Which of 8 crystals of space group Cm that contain arsenic has a minimum direct gap of 1.537 eV, within 0.060 eV? To find out, I calculated the minimum direct gap for one candidate at a time. I used r2SCAN+D4 in the unnamed code.

The mean atomic mass is already known for every candidate. It is listed in the table below.

| candidate | mean atomic mass (u) |
|---|---|
| Ga4SbAs3 | 78.2 |
| AlGa3As2P2 | 56.0 |
| Al2InSb2As | 81.2 |
| AlGaAsP | 50.7 |
| Al2InAsP2 | 50.9 |
| Al5Ga3As4P4 | 48.0 |
| Al5Ga3Sb4As4 | 70.7 |
| GaIn2As2P | 80.0 |

Earlier results for crystals of space group Cm that contain arsenic show a trend. Those with a higher mean atomic mass mostly have a smaller minimum direct gap. We use this to guide the choice.

For the first run, I chose Al2InAsP2. Its calculated minimum direct gap is 2.008 eV. The value lies above the target. A crystal with a higher mean atomic mass is therefore next. This is AlGa3As2P2, at 56.0 u. The result is 1.733 eV. The last result is above the target. So I looked for a higher mean atomic mass. Al5Ga3Sb4As4 has a mean atomic mass of 70.7 u and gives 0.396 eV. After three runs, no matching crystal was found. The search rule and the earlier results set the expected mean atomic mass between 56.0 u and 70.7 u. However, no untried candidate has a mean atomic mass in this interval. The nearest result belongs to AlGa3As2P2, with a value of 1.733 eV.